The aim was to find, among 9 crystals of three elements, one whose density is 9.103 g/cm³ to within 0.400 g/cm³, calculating candidates one after another with PET-OMat-S in UPET.

The candidates and their known mean atomic mass are as follows.

| candidate | mean atomic mass (u) |
|---|---|
| LaMg2Pt9 (R-3m) | 161.94 |
| Pt2SiGe (P4mm) | 122.72 |
| HfNbGe4 (F222) | 93.65 |
| KSnS2 (R-3m) | 55.48 |
| ZrTiSi4 (P-1) | 41.91 |
| TiOF2 (P4/mmm) | 25.47 |
| HfVH4 (R-3m) | 38.91 |
| HfTi6C7 (R-3m) | 39.27 |
| MgCdTe2 (P-3m1) | 97.98 |

Among crystals of three elements, a higher mean atomic mass has mostly gone with a higher density in earlier results, and this guides which candidate to try. The search began with HfVH4, with a result of 8.512 g/cm³. Too low, so a higher mean atomic mass was needed next. ZrTiSi4, with a mean atomic mass of 41.91 u, yields 4.429 g/cm³. With ZrTiSi4 the value moved the wrong way, so the mean atomic mass is not the only factor at work, and we carried on with the remaining candidates. Since the result is too low, we chose HfNbGe4, whose mean atomic mass is higher at 93.65 u, and obtained 9.055 g/cm³. The result falls within the tolerance, so this is the crystal the search was looking for.